Search over biaxial strain in the (001) plane for a target density of GaCuTe2 (I-42d)

The aim is a density of 6.07 g/cm³ for GaCuTe2 (I-42d), within 0.01 g/cm³, and the biaxial strain in the (001) plane needed for it is determined by calculation (PET-OMAD-S, UPET). The runs are limited to -1.6, -0.8, 0, +0.8 and +1.6 %, and no other settings can be calculated.

A first run was made at 0 %, giving 5.99 g/cm³. It is known that stretching a crystal usually lowers its density. As the current value is too low, −1.6 % is chosen for the next run, and a value of 6.07 g/cm³ is obtained. This agrees with the target of 6.07 g/cm³ within the tolerance. The search is therefore completed, after two runs.